## Screening sheets that contain bromine for a target energy above the bulk

We search 15 sheets that contain bromine for one with an energy above the bulk of 0.240 J/m² (to within 0.005 J/m²), calculating candidates one by one with rVV10 in the unnamed plane-wave code. Earlier calculations provide the following mean nearest-neighbour distances for the candidates.

```
candidate,form,mean nearest-neighbour distance (Å)
NbBr2O,single layer,2.26
MoTe4Br,single layer,2.82
BiBrO,single layer,2.65
PbBr2,3 layers,3.08
YBr,2 layers,2.94
FeBr2,2 layers,2.64
NiBr2,single layer,2.57
GeSnI2Br2,2 layers,2.97
CdFeBr4,2 layers,2.69
CoSBr,single layer,2.32
CrCuBr4,single layer,2.56
GePbI2Br2,2 layers,2.99
InBiI2Br4,3 layers,2.83
CrSBr,single layer,2.45
MnFePBr,2 layers,2.34
```

Among sheets that contain bromine, a larger mean nearest-neighbour distance has mostly gone with a lower energy above the bulk in earlier results. We use this to pick candidates. The first candidate is CdFeBr4, with an energy above the bulk of 0.281 J/m². The value is above the target. The next candidate should have a larger mean nearest-neighbour distance. InBiI2Br4 has 2.83 Å, and it gives 0.249 J/m². The result is above the target. Next is YBr, with a larger mean nearest-neighbour distance of 2.94 Å, giving 0.300 J/m². For YBr, the value went the wrong way despite its mean nearest-neighbour distance, which shows that other factors matter too. The search goes on. To bring the value down, the search moves to a larger mean nearest-neighbour distance and takes GePbI2Br2 (2.99 Å), which gives 0.264 J/m². To bring the value down, the search moves to a larger mean nearest-neighbour distance and takes PbBr2 (3.08 Å), which gives 0.240 J/m². With this result the crystal meets the target of 0.240 J/m², and we stop after five runs.